The pressure at which TaSbO5 (I4mm) reaches a given mean nearest-neighbour distance

We seek the pressure at which TaSbO5 (I4mm) has a mean nearest-neighbour distance of 1.8893 Å, to within 0.0020 Å, and determine it with PBEsol calculations in VASP 6.6.1. For this question the available settings are 0, 3, 6 and 9 GPa, and the answer must be drawn from among them.

A first calculation at 0 GPa yields 1.9022 Å.

It helps here to recall that pressure usually brings the atoms closer together. The value obtained so far is too high, so the next run uses 3 GPa, on the side this indicates, and yields 1.8894 Å.

So 3 GPa is the setting we sought: it gives 1.8894 Å, close enough to 1.8893 Å.